We search for the thickness of a film with (10-10) faces that brings the electron affinity of ZnS (P6_3mc) to 3.82 eV, allowing 0.01 eV, using PBE in GPAW. Runs are possible only at 6.7, 10, 13.3 and 16.7 Å, so the answer is limited to these settings.

We start at 10 Å and obtain 3.95 eV. Too high, but a single run does not tell us the direction. At 16.7 Å the result is 4.02 eV. Wrong direction: the next run goes to 6.7 Å, on the opposite side, and yields 3.82 eV. With this, the target is met and the search is complete.